# Target band gap for Ga2SeS (P-6m2), varying the biaxial strain in the (0001) plane

This search looks for the biaxial strain in the (0001) plane that brings the band gap of Ga2SeS (P-6m2) to 1.04 eV, within 0.02 eV, using PBE+D3(BJ) in GPAW. We can run at -1.5, -1, -0.5 and 0 %, nothing in between.

Starting at 0 %: 0.99 eV. -1 % comes next, because the first run, made at an extreme setting, gave too low a value and left settings on one side only. Result: 1.24 eV. The results at -1 % and 0 % bracket the target. A run at -0.5 %, in between, gives 1.11 eV. Neither -0.5 % nor 0 % is within the tolerance, although 1.04 eV falls between their results and no available setting lies between them. Best: 0 %, 0.99 eV. Interpolating linearly gives about -0.21 %.

All runs above, in order of execution:

```
strain (%)  band gap (eV)
0                    0.99
-1                   1.24
-0.5                 1.11
```